Among 16 crystals of space group R-3, the one sought has a minimum direct gap of 5.9 eV, allowing 0.2 eV. Its minimum direct gap is obtained candidate by candidate with PBEsol in Quantum ESPRESSO 7.5. All structures were first relaxed with PBE.

The table lists the candidates with their known mean atomic masses.

```
candidate   mean atomic mass (u)
Ba2TaBiS6                   85.7
MgSiO3                      20.1
Ba2LaTaO6                   69.1
La4Hf3O12                   67.5
MgSnB2O6                    26.1
LiNbO3                      29.6
Ba2CdB6O12                  30.7
HfSn3O8                     55.2
Li2IrReO6                   48.8
ZnSnO3                      46.4
LaTaPb2O6                   83.0
Al2O3                       20.4
Li2TaNbO6                   38.4
La4Ti3O12                   46.9
ZnGeO3                      37.2
LiTaO3                      47.2
```

Earlier results for crystals of space group R-3 show that those with a higher mean atomic mass mostly have a smaller minimum direct gap. This guides the choice among the candidates.

The search opens with LaTaPb2O6, whose minimum direct gap comes out as 2.7 eV. Since the result falls short of the target, Li2TaNbO6 follows, its mean atomic mass being lower at 38.4 u. The result is 2.9 eV. The value is below the target. A candidate with a lower mean atomic mass, MgSiO3 at 20.1 u, gives 5.8 eV. Here the crystal that was looked for is found, and no further candidates are needed.